Setting the minimum direct gap of Ta2O5 (Cmmm) by adjusting the strain along [001] under uniaxial stress

This page records a search for the strain along [001] under uniaxial stress at which the minimum direct gap of Ta2O5 (Cmmm) comes to 2.58 eV, with a tolerance of 0.02 eV. All runs use MS2 in VASP 6.6.1. The crystal structures were relaxed beforehand with PBE. The runs are restricted to 0, +1.5, +3 and +4.5 %. No other settings can be used.

Starting at 0 %, the result is 2.90 eV. With the first run at the end of the available range and its result too high, the search can only move one way. Next is +3 %, which gives 2.57 eV. This meets the target of 2.58 eV within the tolerance, so no further runs are needed.